**Finding the thickness of a film with (110) faces that gives MgSiN2 (I-42d) a chosen ionisation energy**

Which thickness of a film with (110) faces gives MgSiN2 (I-42d) an ionisation energy of 5.300 eV? The tolerance is 0.020 eV. Runs with PBEsol in Quantum ESPRESSO settle this. Only the settings 4.9, 6.5, 8.2 and 9.8 Å are available for runs.

The first run, at 8.2 Å, gives 5.363 eV. The target is lower. With one run only, the way to go is unclear. The next run is at 9.8 Å. It gives 5.377 eV.

The last step went the wrong way. The next run is on the other side, at 4.9 Å. It gives 5.072 eV. The target lies between the results at 4.9 Å and 8.2 Å. The next run is at 6.5 Å, between the two. It gives 5.286 eV. This meets the target. The answer is 6.5 Å, with a value of 5.286 eV. The search took four runs.